To find the biaxial strain in the (100) plane that gives LiBiO2 (P4mm) a band gap of 1.44 eV within 0.01 eV, I ran a series of PBE+D3(BJ) calculations with Quantum ESPRESSO. I could run the calculations only at the following settings: 0, +1.5, +3 and +4.5 %.

My first calculation was made at 0 % and gave 1.49 eV. Since the first result, taken at the outermost setting, was too high, only one direction was left to explore. The next run used +1.5 % and returned 1.44 eV. With this value inside the tolerance, I ended the search, having made two runs.